# Screening crystals of space group P3m1 for minimum direct gap

To find which of 9 crystals of space group P3m1 has a minimum direct gap of 2.4 eV within 0.1 eV, candidates are calculated singly with optB88-vdW in VASP. Geometries were taken from a prior relaxation with rev-vdW-DF2.

Below, each candidate is listed with its known mean atomic mass.

```
candidate,mean atomic mass (u)
AlBN2,16.45
BSbN2,40.15
HfSnSeS3,78.73
GeBi3SbS7,87.15
GeBi3SbSe7,114.51
GeBi3SbTe7,142.88
Pt2SeS3,94.22
ScBN2,20.95
Zr2SeS3,59.60
```

For crystals of space group P3m1, earlier results link the mean atomic mass to the minimum direct gap: where the mean atomic mass is higher, the minimum direct gap is mostly smaller. The choice of candidates follows this.

First, HfSnSeS3 is calculated: 1.4 eV. The target lies above this value, so BSbN2, at a lower mean atomic mass of 40.15 u, is calculated next: 0.9 eV. Contrary to the rule, BSbN2 leads away from the target. The mean atomic mass alone does not decide the outcome, and the search continues. With the value too low, the next candidate is AlBN2, with a lower mean atomic mass (16.45 u). It yields 2.8 eV. By a straight line through the two latest results, the target lies near a mean atomic mass of 21.44 u. The nearest remaining candidate is ScBN2, with 20.95 u, which gives 2.4 eV. This is the crystal sought. The search took four runs.